Finding a crystal with a chosen mean nearest-neighbour distance among crystals that contain magnesium

We calculate the mean nearest-neighbour distance of 11 crystals that contain magnesium one by one with r2SCAN in VASP until one reaches 2.7877 Å within 0.0400 Å. Each candidate comes with a known mean atomic mass, collected in the table below.

\begin{tabular}{lr}
\hline
candidate & mean atomic mass (u) \\
\hline
MgZn2CdS4 (Cm) & 49 \\
MgSO4 (Cmcm) & 20 \\
MgZnO2 (Pmc2\_1) & 30 \\
MgCd2SnO4 (P3m1) & 54 \\
MgMn3Te4 (P-43m) & 87 \\
Mg4CdS5 (R3m) & 37 \\
CaMgMo2N6 (Cm) & 34 \\
Ca3MgTe8 (R-3) & 97 \\
MgZn3Cl8 (Immm) & 42 \\
La2MgGeO6 (P4/mmm) & 47 \\
Mg3Zn3SeS5 (P3m1) & 42 \\
\hline
\end{tabular}

For crystals that contain magnesium, earlier results link a higher mean atomic mass to a mostly larger mean nearest-neighbour distance, and the search relies on this link. The first candidate is MgSO4, and its mean nearest-neighbour distance comes out as 1.5576 Å. We continue with Ca3MgTe8, whose mean atomic mass is higher at 97 u, because the last result is too low. This yields 2.8920 Å. Drawing a straight line through the two latest results, we expect the target at a mean atomic mass of about 91 u. We take MgMn3Te4, at 87 u the closest left, and obtain 2.7666 Å. The result matches the target within the tolerance, which identifies this crystal as the one sought.